The aim is to find the pressure at which TiSi (Pnma) has a lattice parameter b of 3.612 Å to within 0.002 Å, using PET-OMat-S in UPET. We can carry out calculations at 0, 2, 4 and 6 GPa, and at no other settings.

The run at 0 GPa comes out at 3.639 Å.

Because pressure usually shortens the lattice parameters, a result that is too high calls for a move towards 2 GPa. That run gives 3.625 Å.

The last two points, joined by a straight line, meet the target at about 3.9 GPa. We used 4 GPa, the nearest setting, which gives 3.612 Å.

This is close enough to 3.612 Å, and the search ends after three runs.

Every run mentioned above appears in the table that follows, listed in order of calculation.

| pressure (GPa) | b (Å) |
|---|---|
| 0 | 3.639 |
| 2 | 3.625 |
| 4 | 3.612 |